Using LAMMPS 22 Jul 2025 with MEAM, candidates among 11 crystals of space group P2/m that contain cobalt are calculated one by one until one has a density of 7.959 g/cm³, within 0.100 g/cm³.

Known mean atomic masses of the candidates:

```json
[
  {"candidate": "CoNi", "mean atomic mass (u)": 59},
  {"candidate": "Fe3Co2Ni7", "mean atomic mass (u)": 58},
  {"candidate": "MnFeCo2", "mean atomic mass (u)": 57},
  {"candidate": "Al7Co2Ni5", "mean atomic mass (u)": 43},
  {"candidate": "MnCo3", "mean atomic mass (u)": 58},
  {"candidate": "Fe7Co", "mean atomic mass (u)": 56},
  {"candidate": "MnFe2Co", "mean atomic mass (u)": 56},
  {"candidate": "Fe7Co6Ni", "mean atomic mass (u)": 57},
  {"candidate": "Al7Co", "mean atomic mass (u)": 31},
  {"candidate": "Mn3Co2Ni7", "mean atomic mass (u)": 58},
  {"candidate": "CoCu5", "mean atomic mass (u)": 63}
]
```

Among crystals of space group P2/m that contain cobalt, a higher mean atomic mass mostly goes with a higher density, according to earlier results. The choice follows this.

1. The first calculation, for Al7Co, gives 3.362 g/cm³.
2. The result lies below the target. The next candidate therefore has a higher mean atomic mass: Fe7Co, at 56 u, which gives 8.007 g/cm³.

It meets the target of 7.959 g/cm³. This is the crystal sought.